My aim was to find the biaxial strain in the (100) plane for which the in-plane stress of HfNiGe2 (Pmn2_1) comes to -2.97 GPa with an accuracy of 0.50 GPa. I did this with r2SCAN in VASP 6.6.1. Only -3, -1.5, +1.5 and +3 % could be used as settings in my runs.

I started at +3 % and got 5.05 GPa.

Because more stretching needs more tensile stress, and my value was too high, I tried -1.5 % next and obtained -3.05 GPa. The result is within the tolerance, which ended the search after two runs.